Screening crystals that contain tin for a given minimum direct gap

Aim: among 14 crystals that contain tin, find one with a minimum direct gap of 2.0 eV (tolerance 0.1 eV). Each candidate is calculated in turn with LDA, using VASP 6.6.1. These calculations use geometries relaxed earlier with rVV10. Before starting, the mean atomic mass of each crystal is available, as follows.

| candidate | structure | mean atomic mass (u) |
|---|---|---|
| SnSe | Pnma | 99 |
| Ge4Sn4Te9S3 | P1 | 100 |
| MgGeSn2O4 | Pm | 50 |
| SnS | Pnma | 75 |
| Sn4TeSeS2 | Pm | 93 |
| Pt2Sn2Se5S3 | Pm | 93 |
| NbSn2BiO6 | Pmm2 | 64 |
| SnO | Pnma | 67 |
| GeSnTeSe | Pm | 99 |
| ZnSnO2 | P2_1/m | 54 |
| SnO | Cmce | 67 |
| TiSn3Se3S5 | P3m1 | 67 |
| GeSnSb4Te8 | R-3m | 121 |
| BaSnBr4 | P4/nmm | 96 |

For crystals that contain tin, a higher mean atomic mass has mostly gone with a smaller minimum direct gap in earlier results. This guides the choice here. Run 1: SnO (Cmce), with a minimum direct gap of 1.6 eV. That is below the target. Moved to a lower mean atomic mass with MgGeSn2O4, at 50 u. Result: 2.0 eV. Match found: this is the crystal that was looked for. Search closed.